Task: among 14 crystals of space group P4/mmm that contain aluminium, find one with a maximum zone-centre phonon frequency without LO shift of 302 cm⁻¹ ± 20 cm⁻¹. Each candidate is calculated separately with r2SCAN in the unnamed code.

Previous calculations provide the bulk modulus for each candidate, shown in the table.

```
candidate,bulk modulus (GPa)
Nb3Al5,142.57
ScAlN2,232.07
Al5Co4Pt,200.02
TiAlAg2,114.77
Al4Ni3Rh,184.64
Al2CuRh,169.46
ScAl2InN4,226.77
TiAlC2,227.37
AlCo2W,250.22
Al2NiCu,156.11
V2AlFe3,197.39
YAlN2,188.87
ScAl2GaN4,240.56
ZrTaAl2,135.54
```

Guide for the choice: in earlier results for crystals of space group P4/mmm that contain aluminium, the maximum zone-centre phonon frequency without LO shift was mostly higher where the bulk modulus was higher. Starting with ScAlN2, the maximum zone-centre phonon frequency without LO shift comes out at 651 cm⁻¹. Above the target. Next is Al2NiCu, whose bulk modulus is lower at 156.11 GPa, with a result of 361 cm⁻¹. A straight line through the last two results gives a target bulk modulus of about 140.66 GPa. Nb3Al5, at 142.57 GPa, is the closest one left and yields 335 cm⁻¹. A straight line through the last two results puts the target at a bulk modulus of about 125.38 GPa. Nearest among the rest is ZrTaAl2 (135.54 GPa), which gives 315 cm⁻¹. This crystal is the one sought, and the search ends here.